For Si3GeC2 (Cm), find the biaxial strain in the (001) plane that gives a density of 3.750 g/cm³, within 0.005 g/cm³. Method r2SCAN, program VASP. Choice of setting is restricted to -0.75, 0, +0.75 and +1.5 %.

Start at 0 %, giving 3.784 g/cm³. Value too high. Because stretching a crystal usually lowers its density, the search moves to +1.5 %. Result: 3.711 g/cm³. A straight line through the last two runs reaches the target near +0.70 %. The nearest available setting is +0.75 %, which gives 3.748 g/cm³. This is within tolerance, and the search ends after three runs.